In this example we had 10 crystals that contain indium and wanted to find one with a minimum direct gap of 2.76 eV, within 0.09 eV. We calculated the minimum direct gap with LDA in VASP 6.6.1, one candidate at a time. We did not relax the structures in this step. They had already been relaxed with PBEsol. To guide the search, we used the mean atomic mass, which was already known for all candidates. The table below gives it.

| candidate | mean atomic mass (u) |
|---|---|
| AlInO3 (R32) | 38 |
| Ga4InP5 (R3m) | 55 |
| Ba2In2O5 (Ima2) | 65 |
| AlIn2P3 (I-4m2) | 58 |
| AlIn2AsP2 (P3m1) | 66 |
| Ba2In2O5 (Pmm2) | 65 |
| Zn2In2O5 (P6_3/mmc) | 49 |
| InAlSb2 (P3m1) | 96 |
| YSc2In3N6 (C2/m) | 51 |
| YAlIn2O6 (R3) | 44 |

Our choice was guided by earlier results for crystals that contain indium. In those, a higher mean atomic mass had mostly come with a smaller minimum direct gap.

The first candidate was Ba2In2O5 (Pmm2), and its minimum direct gap came out as 1.39 eV. Too low. We moved to a crystal with a lower mean atomic mass and chose AlInO3, at 38 u. Its result was 2.85 eV. Its result fell within the tolerance of the target, and we ended the search after two runs.